The question was which of 12 crystals that contain indium had a minimum direct gap of 3.33 eV, within 0.09 eV. We calculated the minimum direct gap one candidate at a time, with HSEsol in VASP 6.6.1. The geometries came from an earlier relaxation with PBEsol. For each candidate, the mean atomic mass was known in advance. The table gives it.

```
candidate    structure  mean atomic mass (u)
Al6InSb5As2       Imm2                 73.95
AlInCu2O4         R-3m                 41.61
InCuO2        P6_3/mmc                 52.59
In5CuSe8         P-42m                 90.67
AlGaIn2O6        P-6m2                 42.23
Al2In3P5           R3m                 55.33
Al2In5As6P        Imm2                 79.18
YSc2In3N6         P3m1                 50.61
ScInN2           P-4m2                 46.95
In2O3             R-3c                 55.53
Ca3In2As4         Pnnm                 72.17
GaIn3P4          P-4m2                 67.26
```

The choice followed earlier results for crystals that contain indium. In these, the minimum direct gap was mostly smaller where the mean atomic mass was higher. We started with Ca3In2As4. It gave 0.80 eV. The result was below the target. We chose AlInCu2O4, whose mean atomic mass was lower at 41.61 u. It gave 3.27 eV. This was the one. It met the target of 3.33 eV, and the search ended after two runs.